The question is which of 11 crystals of space group I-4 has a minimum direct gap of 2.616 eV, within 0.100 eV. The minimum direct gap is calculated for one candidate at a time with LAK in VASP. Before these calculations, all structures were relaxed with r2SCAN. The table gives the known mean atomic mass for every candidate.

```
candidate   mean atomic mass (u)
AlInCdTe4                 109.23
Tl2HgTe4                  159.96
ZnAg2GeTe4                108.02
ScAlIn2N4                  44.70
Al2HgTe4                  109.28
ScAlCdTe4                  99.25
Al4As2PN                   37.84
ScSbO4                     38.45
KLaZrTiO6                  41.31
ZnGaInTe4                 108.62
AlTlCdTe4                 122.02
```

Earlier results for crystals of space group I-4 show a trend. Those with a higher mean atomic mass mostly have a smaller minimum direct gap. This guides the choice of candidate.

1. For AlInCdTe4, the first candidate, the minimum direct gap is 2.018 eV.
2. A result that is too low calls for a lower mean atomic mass. The candidate ZnAg2GeTe4 has 108.02 u. It yields 0.601 eV.
3. The calculation for ZnAg2GeTe4 did not bring the target closer. Clearly the mean atomic mass does not decide alone. The search continues. A result that is too low calls for a lower mean atomic mass. The candidate ScSbO4 has 38.45 u. It yields 4.223 eV.
4. The value is too high. The search moves to a higher mean atomic mass. For ScAlCdTe4, with 99.25 u, the result is 1.939 eV.
5. The value is too low. The search moves to a lower mean atomic mass. For ScAlIn2N4, with 44.70 u, the result is 2.586 eV.

The crystal matches the target within the tolerance. No further candidates are needed.